The minimum direct gap of crystals of space group Pmc2_1: a search for a given value

Of 11 crystals of space group Pmc2_1, the aim was to identify one with a minimum direct gap of 3.5 eV, to within 0.1 eV. The minimum direct gap was obtained with r2SCAN in the unnamed plane-wave code, candidate by candidate.

Earlier calculations had provided the mean nearest-neighbour distance for every candidate. These values are given in the following table.

```
candidate  mean nearest-neighbour distance (Å)
GaAlP2                                  2.3632
LiInSnO4                                1.9988
HgCdTe2                                 2.8395
WSnO5                                   1.8445
ZnCdTe2                                 2.6965
CdPbTe2                                 2.8925
MgZnS2                                  2.3643
AlInP2                                  2.4146
ZnAlNO                                  1.8634
ZnBeTe2                                 2.5010
ZnBeS2                                  2.1677
```

In selecting candidates, I relied on the trend found earlier for crystals of space group Pmc2_1: those with a larger mean nearest-neighbour distance mostly showed a smaller minimum direct gap.

The calculation for CdPbTe2, the first candidate, gave 1.8 eV.

To bring the value up, the search moved to a smaller mean nearest-neighbour distance: ZnBeS2, with 2.1677 Å, gave 3.9 eV.

Based on a linear estimate from the last two results, the target corresponded to a mean nearest-neighbour distance of about 2.3058 Å. Next came GaAlP2, the nearest remaining candidate (2.3632 Å), which gave 1.9 eV.

The search ended without a match. Based on the results and the rule that guided the search, the wanted crystal should have had a mean nearest-neighbour distance between 2.1677 Å and 2.3632 Å, but none of the untried candidates fell in that range. The closest result was that of ZnBeS2, at 3.9 eV.